Sought: one of 12 films with (10-10) faces with a surface energy of 3.03 J/m², within 0.10 J/m². Candidates are calculated one at a time with PET-MAD-S 1.6 in UPET 0.3.1.

The table gives the mean nearest-neighbour distance of every candidate from earlier calculations.

| candidate | crystal structure | film | mean nearest-neighbour distance (Å) |
|---|---|---|---|
| Ta2NbN3(10-10) | P-62c | 9.1 Å | 2.034 |
| Pd2As(10-10) | P-62m | 17.3 Å | 2.499 |
| MgTe(10-10) | wurtzite | 11.9 Å | 2.744 |
| ZrAl2(10-10) | P6_3/mmc | 9.2 Å | 2.744 |
| Al5GaN6(10-10) | P31m | 4.7 Å | 1.820 |
| HfTi2N3(10-10) | P-3m1 | 7.9 Å | 2.034 |
| PdBi(10-10) | NiAs type | 14.7 Å | 2.808 |
| Sc2In(10-10) | P6_3/mmc | 17.3 Å | 2.969 |
| Zr2HfCN2(10-10) | P-3m1 | 11.2 Å | 2.182 |
| AlAg(10-10) | R-3m | 6.7 Å | 2.689 |
| TaN(10-10) | P-62m | 16.6 Å | 2.082 |
| ThNa2F6(10-10) | P-62m | 20.7 Å | 2.253 |

For films with (10-10) faces, earlier results link a larger mean nearest-neighbour distance to a lower surface energy in most cases. The choice follows this rule. The first candidate is TaN(10-10), with a surface energy of 2.86 J/m². The result lies below the target, so Ta2NbN3(10-10) is tried next, as its mean nearest-neighbour distance is smaller (2.034 Å). It gives 3.07 J/m². That is close enough to the target, and this crystal is the one looked for.